The question addressed here is which share of Ni replaced by Pt gives Ni4W (I4/m) a volume per atom of 13.3 Å³, to within 0.2 Å³. Runs are carried out with r2SCAN in the unnamed code. The available runs are restricted to 0, 25, 50, 75 and 100 %.

A first calculation at 0 % returns 11.4 Å³.

Next is 50 %, which gives 13.4 Å³. It was chosen because the first run, at an extreme of the range, gave a value below the target, so only one side of the range was left to search.

With this the target of 13.3 Å³ is met to within tolerance, and no further runs are needed.

If the runs are interpolated, 13.3 Å³ itself would be reached at about 47.5 %.